# Looking among crystals that contain manganese for one with the wanted net spin moment per atom

The question here is which of 9 crystals that contain manganese has a net spin moment per atom of 0.82 μB, within 0.06 μB. The net spin moment per atom is calculated with MS2 in GPAW, one candidate at a time. The relaxation of the structures was done separately, with PBE, before these calculations.

Earlier calculations give the density of states near the Fermi level for every candidate, as follows:

| candidate | structure | DOS within 0.2 eV of the Fermi level (states/eV per atom) |
|---|---|---|
| MnP | Pnma | 0.4 |
| MnNi2Ge | Heusler | 0.6 |
| MnNiP | P-62m | 0.6 |
| MnWB8 | P2/m | 0.1 |
| MnAuP | P-62m | 0.6 |
| MnRh | CsCl type | 0.7 |
| LaMn2Si2 | I4/mmm | 0.6 |
| MnCrB8 | P2/m | 0.1 |
| Mn2AlB2 | Cmmm | 0.4 |

Earlier results for crystals that contain manganese show that those with a higher density of states near the Fermi level mostly have a larger net spin moment per atom, so I used that to guide the choice.

I started with MnCrB8, which gave 0.07 μB. Too low, so the search moved to a higher density of states near the Fermi level. The next candidate, MnP with 0.4 states/eV per atom, gave 0.73 μB. The result lies below the target. The next candidate was MnNiP, with a higher density of states near the Fermi level of 0.6 states/eV per atom, and it gave 0.86 μB. Since that is close enough to 0.82 μB, this crystal is the one the search was meant to find, and the search ends after three runs.